### Finding the biaxial strain in the (001) plane that gives Mn6GeSnC2 (P4/mmm) a target density

The goal is the biaxial strain in the (001) plane that brings the density of Mn6GeSnC2 (P4/mmm) to 7.912 g/cm³, within 0.020 g/cm³. We calculate with PET-OMat-S in UPET 0.3.1. The data set contains runs at -4.5, -3, -1.5 and 0 % only.

The first run, at −1.5 %, gives 8.104 g/cm³. The current value is too high, and stretching a crystal usually lowers its density. The search therefore continues with 0 %, where it finds 7.915 g/cm³. The target, 7.912 g/cm³, is reached within the tolerance, and the search stops.